There are 14 crystals of space group I4/mcm to choose from, and the one wanted has a volume per atom of 19.495 Å³, to within 1.000 Å³. Its volume per atom is found by calculations with PBE in SIESTA, done for one candidate after another. The table below lists the known mean atomic mass for each of the candidates.

| candidate | mean atomic mass (u) |
|---|---|
| KSn2I5 | 113.88 |
| TlSe | 141.68 |
| SrZrO3 | 45.37 |
| RbInTe2 | 113.87 |
| CsAgF3 | 59.55 |
| Ni2B | 42.73 |
| KSn2Cl5 | 56.72 |
| InTlTe2 | 143.60 |
| Ca5Si3 | 35.58 |
| LaLuO3 | 72.38 |
| Ni2C | 43.13 |
| RbO3 | 33.37 |
| SrSnO3 | 50.87 |
| AgAu2 | 167.27 |

Earlier results for crystals of space group I4/mcm show that those with a higher mean atomic mass mostly also have a larger volume per atom. This was used to guide the choice of candidates. For the first candidate, KSn2I5, the calculated volume per atom is 39.772 Å³. The value is too high. The next choice is therefore Ca5Si3, which has a lower mean atomic mass of 35.58 u, and its result is 26.929 Å³. This is too high, so the next candidate has a lower mean atomic mass: RbO3, with 33.37 u. It gives 19.666 Å³. The result is within the tolerance, which means this crystal is the answer, found after three runs.